At what strain along [0001] under uniaxial stress does the mean nearest-neighbour distance of Co6Ni5Rh (P3m1) come to 2.481 Å, to within 0.001 Å? I looked for it with PBE, run in the unnamed plane-wave code. The runs are limited to -0.8, 0, +0.8 and +1.6 %.

I started at 0 %. That gives 2.472 Å. The current value is too low. The relevant fact here is that stretching a crystal usually moves its atoms apart. Following it, the next setting is +0.8 %. That run gives 2.482 Å. This one is within the tolerance. The search is finished. By interpolation between the runs, 2.481 Å falls at about +0.720 %.